## The product of resistivity and mean free path of crystals of space group R3m that contain copper and selection of a candidate with the target value

A crystal with a product of resistivity and mean free path of 7.49 ×10⁻¹⁶ Ω m², within 0.10 ×10⁻¹⁶ Ω m², was searched for among 9 crystals of space group R3m that contain copper. To this end, the product of resistivity and mean free path was computed with VASP 6.6.1, using PBEsol, for one candidate at a time. Earlier calculations provide the volume per atom for every candidate. These values are given below.

```
candidate  volume per atom (Å³)
Al2Cu2Ag                  14.07
Al2NiCu2                  12.54
TiNi2Cu                   11.88
CoNi2Cu                   10.59
AlNiCu2                   11.89
Al2CuAg2                  15.31
CoCu2Ag                   12.61
Cu2AgPt                   13.74
TiAl2Cu                   14.86
```

The choice of the next candidate was based on earlier results for crystals of space group R3m that contain copper, according to which a larger volume per atom is mostly accompanied by a larger product of resistivity and mean free path. A value of 6.40 ×10⁻¹⁶ Ω m² was obtained for the first candidate, CoNi2Cu. As the value was too low, TiNi2Cu was taken next because of its larger volume per atom of 11.88 Å³. A value of 7.45 ×10⁻¹⁶ Ω m² was obtained. Since this result lies within the tolerance, the search was concluded with this crystal.